For KMgH3 (cubic perovskite), the strain along [111] under uniaxial stress giving a mean nearest-neighbour distance of 2.132 Å within 0.001 Å is located with PBEsol calculations in GPAW 26.7.0. Only -2.25, -1.5, -0.75 and 0 % are supported as settings for new runs.

The calculation at -0.75 % yields 2.143 Å. It is known that stretching a crystal usually moves its atoms apart. With the current value too high, -2.25 % was therefore chosen next, and 2.132 Å was obtained. This is within the tolerance, and the search ends.